### Locating the pressure at which K4Cd2CS2 (P4/mmm) reaches the wanted lattice parameter c

Goal: find the pressure at which the lattice parameter c of K4Cd2CS2 (P4/mmm) reaches 9.747 Å, within 0.020 Å. We run PBE calculations in the unnamed code. We can run the calculations only at 0, 0.5, 1, 1.5 and 2 GPa.

The run at 0 GPa gives 10.087 Å. The value so far is too high. Since pressure usually shortens the lattice parameters, the next run moves to 1 GPa, which gives 9.886 Å. The linear estimate from the last two runs points to 1.69 GPa. We run at 1.5 GPa, the closest setting we have, and get 9.808 Å. From the last two runs a straight line gives roughly 1.89 GPa. We take 2 GPa as the nearest setting. Result: 9.742 Å. This meets the target of 9.747 Å, so no further runs are needed.

All runs so far appear here in order:

```json
[
  {"pressure (GPa)": 0, "c (Å)": 10.087},
  {"pressure (GPa)": 1, "c (Å)": 9.886},
  {"pressure (GPa)": 1.5, "c (Å)": 9.808},
  {"pressure (GPa)": 2, "c (Å)": 9.742}
]
```